## The volume per atom of GeSn2C (I2_12_12_1) versus the biaxial strain in the (001) plane, and where it meets the target

Using PET-OMAD-S in UPET, I searched for the biaxial strain in the (001) plane at which GeSn2C (I2_12_12_1) has a volume per atom of 21.27 Å³, within 0.02 Å³. The available runs are at 0, +1.2, +2.4 and +3.6 %, and computing at any other setting was not possible.

I began at +3.6 % and got 21.36 Å³.

So far the result is too high, and stretching a crystal usually gives it more volume. That points to +2.4 %, and running it gave 21.26 Å³. That matches 21.27 Å³ within tolerance, so the search is done.